Using the unnamed code with r2SCAN, we search for the biaxial strain in the (001) plane at which the Fermi velocity of TaC (rock salt) comes to 9.963 ×10⁵ m/s within 0.010 ×10⁵ m/s. We can run calculations at -0.5, 0, +0.5 and +1 %, and at no other settings.

The first run, at +0.5 %, gives 9.885 ×10⁵ m/s.

This is too low, and a single run does not show which way to go, so a second run follows at 0 %. It gives 9.963 ×10⁵ m/s. The result falls within the tolerance, which completes the search in two runs.